The question for this entry: at which pressure does the lattice parameter c of Sc2Ge2O7 (C2/m) reach 4.84 Å, within 0.01 Å? We answer it with r2SCAN calculations in VASP. Calculations can be done at 0, 3, 6, 9 and 12 GPa, and at no other setting.

A first calculation at 6 GPa yields 4.87 Å.

Our last value was too high, and since pressure usually shortens the lattice parameters, we know where to look next. The run at 12 GPa gives 4.82 Å.

From the last two runs, a straight line predicts the target at roughly 9.6 GPa. The nearest setting on offer is 9 GPa. It yields 4.85 Å.

This is close enough. The answer is 9 GPa, with 4.85 Å.